Finding the pressure at which In2AgAu6Pd (P3m1) reaches a wanted density

We look for the pressure at which In2AgAu6Pd (P3m1) has a density of 13.127 g/cm³ (to within 0.030 g/cm³), using SevenNet-l3i5 in SevenNet. Runs can be performed at 0, 1, 2 and 4 GPa, but not at any intermediate setting.

We start at 0 GPa, which gives 12.983 g/cm³. Given that pressure raises the density, we step from a result that is too low to 2 GPa. There we find 13.250 g/cm³.

Drawing a straight line through the latest two points puts the target near 1.1 GPa. At 1 GPa, the closest setting, the result is 13.120 g/cm³. This lies within the tolerance, which completes the search.